Calculations with PBE in GPAW 26.7.0 were used to find the pressure at which YTaO4 (P-4m2) has a volume per atom of 11.597 Å³, within 0.040 Å³. Only the settings 0, 4, 8, 12 and 16 GPa can be computed.

A first calculation at 12 GPa yielded 10.925 Å³. So far the result is too low. It is known that pressure lowers the volume per atom. The search therefore moves to 8 GPa. There the value is 11.129 Å³.

A straight line through the last two runs reaches the target at about -1.2 GPa. The nearest available setting is 0 GPa, which gave 11.620 Å³. This lies within the tolerance of the target value. No further runs are needed.

The table below lists all runs described above in the order in which they were performed.

\begin{tabular}{lr}
\hline
pressure (GPa) & volume per atom (Å³) \\
\hline
12 & 10.925 \\
8 & 11.129 \\
0 & 11.620 \\
\hline
\end{tabular}